Which of 13 crystals of space group R3m has an effective electron mass of 0.64 mₑ, within 0.03 mₑ? We calculate the effective electron mass for one candidate at a time with LDA in Quantum ESPRESSO 7.5. All structures used here had first been relaxed with PBEsol. The table below gives the minimum direct gap for each candidate, as obtained in earlier calculations.

| candidate | minimum direct gap (eV) |
|---|---|
| Si2GeN4 | 2.5 |
| SrTiO3 | 2.3 |
| NaSbTeSe | 1.2 |
| NaCNO | 4.4 |
| ScAlO3 | 4.4 |
| ZrSi2N4 | 2.2 |
| Ga4In3P7 | 0.6 |
| Rb2SeI3Cl3 | 1.4 |
| SrHfO3 | 4.1 |
| CdSnSe2 | 0.7 |
| HfSi2N4 | 2.3 |
| B2CS | 2.8 |
| Al2AsP | 2.1 |

To choose the next candidate, we rely on a trend seen in earlier results for crystals of space group R3m: a larger minimum direct gap mostly comes with a larger effective electron mass. Our first choice is Si2GeN4. Its effective electron mass is 0.37 mₑ. To bring the result up, we choose B2CS, whose minimum direct gap is larger at 2.8 eV. The calculation gives 0.35 mₑ. For B2CS the result moved the wrong way, against the rule of thumb, which shows that the minimum direct gap does not settle everything. The search continues. To bring the result up, we choose SrHfO3, whose minimum direct gap is larger at 4.1 eV. The calculation gives 0.48 mₑ. That is too low, so next comes a crystal with a larger minimum direct gap: NaCNO, whose minimum direct gap is 4.4 eV. It gives 0.65 mₑ. With this result inside the tolerance, the search has found its crystal after four runs.